# Screening crystals that contain indium by band gap

Here the goal is a band gap of 1.93 eV, to within 0.10 eV, among 10 crystals that contain indium. I did the calculations one by one with RPBE+D3 in GPAW.

Here are the candidates with their known mean atomic mass:

| candidate | structure | mean atomic mass (u) |
|---|---|---|
| GaInSb2 | P-4m2 | 107 |
| GaIn2N3 | P-3m1 | 57 |
| AlInO3 | R32 | 38 |
| AlGaIn2O6 | R3 | 42 |
| AlInO3 | R3c | 38 |
| GaInSb2 | P3m1 | 107 |
| InSe | zinc blende | 97 |
| AlInSe3 | Cc | 76 |
| GaIn2P3 | P-3m1 | 65 |
| GaInP2 | R3m | 62 |

Earlier results for crystals that contain indium suggest that the band gap is mostly smaller when the mean atomic mass is higher. That guided my choice.

The first candidate is GaIn2P3, and its band gap comes out as 0.00 eV. To bring the value up, AlInO3 (R32) is chosen for its lower mean atomic mass (38 u). Result: 2.44 eV. A linear estimate from the last two results gives a mean atomic mass of roughly 44 u, so I went with AlGaIn2O6 (42 u), the closest left, and got 1.95 eV. That matches 1.93 eV, so this is the crystal I was after, found in three runs.